Among 10 crystals of four elements, which has a Debye temperature of 613.6 K, within 10.0 K? To find out, we calculated the Debye temperature of one candidate at a time with MACE-MPA-0 in MACE 0.3.16.

We list below the mean atomic mass of all candidates, which is known beforehand.

```
candidate           mean atomic mass (u)
SrVNiAs2 (I-4m2)                    69.4
SrZrPd4Si4 (P4mm)                   71.7
ScAlIn2N4 (C2/m)                    44.7
Ba2ScTaO6 (P4/mmm)                  59.7
CaMgNb2P4 (P4/mmm)                  46.8
NaLiAl2O4 (C222_1)                  18.5
LaInRh2Sb (I4mm)                   116.3
Y2TaNbO8 (Immm)                     48.3
TaNbCN (P-6)                        75.0
Al3Ga2As4P (Imm2)                   55.1
```

Among crystals of four elements, a higher mean atomic mass mostly goes with a lower Debye temperature, according to earlier results. This guides which candidate to try next.

For the first candidate, ScAlIn2N4, the calculation yields a Debye temperature of 592.1 K.

The result falls short of the target, which points to a crystal with a lower mean atomic mass. For NaLiAl2O4, with 18.5 u, the value is 615.6 K.

This crystal therefore meets the requirement, and no further candidates need to be calculated.